The question was what strain along the line at right angles to a shortest lattice vector under uniaxial stress brings the band gap of GaInSe2 (single layer) to 1.53 eV, give or take 0.01 eV. I searched for the answer with PBE in GPAW 26.7.0. Runs are possible only at -1.6, -0.8, 0, +0.8 and +1.6 %.

My first run, at 0 %, gave 1.42 eV. The value was below the target. Since a single run doesn't show the direction, I made a second one at +1.6 %, which gave 1.31 eV.

A linear estimate from the two latest runs gives about -1.60 %. The nearest available setting is -1.6 %, and there the result was 1.53 eV. Close enough to the target, so I stopped here.